We look for the share of Se replaced by Te at which the lattice parameter a of GeSn2Se6 (single layer) equals 3.76 Å, allowing a tolerance of 0.01 Å. The answer comes from calculations with r2SCAN in VASP 6.6.1. For this question, results exist at 0, 16.7, 66.7, 83.3 and 100 % only.

We begin at 16.7 %, where the calculation gives 3.79 Å. This is too high, and with only one run it is not yet clear which way to go. A second run is therefore made at 83.3 %, giving 3.99 Å. A straight line through the last two runs reaches the target at about 7 %. The nearest available setting is 0 %, which gives 3.76 Å. This is close enough to 3.76 Å to stop, after three runs in total.